To pin down the biaxial strain in the (10-10) plane at which WC (WC type) had a volume per atom of 10.39 Å³, within 0.02 Å³, a series of PBEsol runs was made in GPAW 26.7.0. Only a fixed set of settings was available for the simulations: 0, +0.75, +1.5 and +2.25 %.

A first calculation at 0 % yielded 10.29 Å³.

With the current value too low, the search drew on a basic fact: stretching a crystal usually gives it more volume. Following it, the next run was made at +1.5 % and gave 10.51 Å³.

Fitting a straight line to the last two runs gave an estimate of about +0.68 %. The closest available setting was +0.75 %, and it yielded 10.39 Å³.

With that, the target of 10.39 Å³ was met, and the search stopped.